### Finding the strain along [0001] under uniaxial stress that sets the volume per atom of Li3N (P6/mmm)

Target: a volume per atom of 10.865 Å³ ± 0.010 Å³ for Li3N (P6/mmm). Setting varied: strain along [0001] under uniaxial stress. Method: PBEsol in Quantum ESPRESSO 7.5. Runs are available only at -1, -0.5, 0, +0.5 and +1 %.

We begin at -0.5 % and obtain 10.787 Å³. Because stretching a crystal usually gives it more volume, a value that is too low calls for a move toward 0 %. That run gives 10.836 Å³. A straight line through the last two runs reaches the target at about +0.30 %. The nearest available setting, +0.5 %, gives 10.886 Å³. Between the adjacent settings 0 % and +0.5 % the result crosses 10.865 Å³, yet neither run is within the tolerance. Of the two, +0.5 % is closer, giving 10.886 Å³. A linear estimate puts the crossing at about +0.29 %.